Can one of 10 crystals of four elements reach a mean nearest-neighbour distance of 2.4515 Å? A match within 0.0300 Å counts. We test candidates one after another with PBEsol, run in GPAW. Here are the candidates with their mean atomic mass, which is already known.

```
candidate	mean atomic mass (u)
PtSi5SnC5 (P3m1)	42.86
InCdPS (R3m)	72.57
MnFe2BiO6 (R3)	47.16
TiPt2Te2Se4 (C2/m)	112.12
MnCoPd3Pt3 (P-4m2)	127.30
Pd3W3Si2Ge (P-6)	111.06
MgZnHgTe3 (P3m1)	112.18
TaMoCN (P3m1)	75.73
Al6Cu4IrRu (P2/m)	59.11
NbMnGaCo (F-43m)	69.12
```

Earlier results give a useful hint, at least for crystals of four elements. The mean atomic masses and mean nearest-neighbour distances mostly move together. So a candidate with a higher mean atomic mass likely has a larger mean nearest-neighbour distance.

The search begins with TiPt2Te2Se4. The calculation gives 2.5566 Å. That is too high. So the next crystal should have a lower mean atomic mass. We pick Pd3W3Si2Ge, with 111.06 u. It gives 2.4472 Å. This crystal is the one that was sought, and the search stops.